Finding the pressure that gives GaInO3 (P6_3/mmc) the wanted volume per atom

I am searching for the pressure that brings the volume per atom of GaInO3 (P6_3/mmc) to 11.47 Å³, within 0.02 Å³. Each run is a PBEsol calculation in VASP. My runs have to be done at one of 0, 1.5, 3 and 6 GPa.

Run 1 at 0 GPa: 11.58 Å³. Result is too high. From physics, pressure lowers the volume per atom. Next I ran 1.5 GPa, and it gave 11.48 Å³. Close enough to 11.47 Å³. Search done.